Which of these 15 crystals of space group P3m1 comes to a maximum zone-centre phonon frequency without LO shift of 152.06 cm⁻¹ within 20.00 cm⁻¹? Candidates are taken one at a time, with LDA calculations in CP2K.

From earlier work, the mean nearest-neighbour distance of each candidate is as follows.

| candidate | mean nearest-neighbour distance (Å) |
|---|---|
| GaInN2 | 1.98 |
| ScBP2 | 2.10 |
| Al3CoCu | 2.39 |
| GaInTeSe | 2.61 |
| ScAlN2 | 1.92 |
| TiSnTeS3 | 2.52 |
| AlSbAsP | 2.47 |
| Pb2SeS | 2.87 |
| Pb4TeSeS2 | 2.80 |
| Ca2BiCl | 2.85 |
| Zn2AsI | 2.45 |
| TiSeS | 2.42 |
| In4TeSeS2 | 2.62 |
| Al2GaSb3 | 2.63 |
| AgInTe2 | 2.73 |

Earlier results for crystals of space group P3m1 show that those with a larger mean nearest-neighbour distance mostly have a lower maximum zone-centre phonon frequency without LO shift, which guides the choice here. A first run on Al3CoCu returns a maximum zone-centre phonon frequency without LO shift of 387.96 cm⁻¹. That is too high, so a crystal with a larger mean nearest-neighbour distance is next: Pb4TeSeS2, whose mean nearest-neighbour distance is 2.80 Å. It gives 229.41 cm⁻¹. Too high. Moving to a larger mean nearest-neighbour distance, we try Pb2SeS (2.87 Å), which gives 161.17 cm⁻¹. That matches the target of 152.06 cm⁻¹. Search closed after three runs.